For RbI (rock salt), the pressure is changed until the lattice parameter a comes to 6.7661 Å, within 0.0300 Å. Method: PET-OMAD-S. Program: UPET. Runs are available only at 0, 1.5, 3 and 4.5 GPa.

Starting at 0 GPa gives 7.2948 Å. So far the value is too high. The search moves to 3 GPa because pressure usually shortens the lattice parameters. Result: 6.8764 Å.

Right direction, but not far enough. So the next run is at 4.5 GPa. Result: 6.7593 Å. This meets the target of 6.7661 Å. No further runs.

The table below gives every run described above, in order.

```
pressure (GPa),a (Å)
0,7.2948
3,6.8764
4.5,6.7593
```